To see where the volume per atom of Cd2SeS (R3m) comes to 28.16 Å³ within 0.02 Å³, I varied the biaxial strain in the (0001) plane and calculated each case with SevenNet-l3i5 in SevenNet 0.13.0. Of all the settings, only 0, +0.5, +1 and +1.5 % are open to me for runs.

I began with +1.5 %, which gave 28.47 Å³. The last result was too high, and since stretching a crystal usually gives it more volume, +1 % was the sensible next setting. That run gave 28.32 Å³.

The last two runs, joined by a straight line, point to about +0.47 %. I went with +0.5 %, the closest I could do, which gave 28.16 Å³. This is close enough to 28.16 Å³, and the search ended with that run.